The task is to determine the biaxial strain in the (0001) plane that brings the minimum direct gap of Mg3Zn2O5 (R-3m) to 2.190 eV, allowing a deviation of 0.009 eV. Each run is an LDA calculation in CP2K 2026.2. All structures had been relaxed with PBE before these calculations were made. Consider only -4.5, -3, -1.5 and 0 %, since runs at any other setting are not possible here.

Start with -1.5 %. The result is 2.134 eV.

The first value lies below the target. A second run at 0 % is needed to find the direction, and it yields 2.065 eV.

From the last two runs, a linear estimate gives -2.7 %. The run at the nearest setting, -3 %, yields 2.192 eV.

This lies within the tolerance, and the search ends.